Tuning the density of AlAg2BS4 (I-4) by share of Ag replaced by Na

Using VASP 6.6.1 with r2SCAN, I looked for the share of Ag replaced by Na at which the density of AlAg2BS4 (I-4) came to 2.825 g/cm³, allowing a deviation of 0.100 g/cm³. The calculations could only be run at 0, 25, 50, 75 and 100 %.

The starting point was 50 %, and the run there gave 3.210 g/cm³. Too high, and one point was not enough to know the direction. A second run at 0 % gave 4.262 g/cm³. The last two runs, joined by a straight line, pointed to about 68 %. The closest setting I could use was 75 %, and it gave 2.758 g/cm³. With that run inside the tolerance, the search was complete after three runs.